At which pressure does Ge2As2Te5 (P-3m1) have a volume per atom of 27.288 Å³, within 0.050 Å³? This is determined with rev-vdW-DF2 calculations in Quantum ESPRESSO 7.5. Permitted settings for the runs are 0, 0.5, 1 and 2 GPa. Intermediate values are not available.

Starting at 2 GPa gives 26.507 Å³. The current value is too low, and pressure lowers the volume per atom. The search therefore moves to 1 GPa. The result there is 26.998 Å³. From a straight line through the last two points, the target lies near 0.41 GPa. At 0.5 GPa, the nearest setting, the result is 27.273 Å³. This is close enough to 27.288 Å³. The search is complete.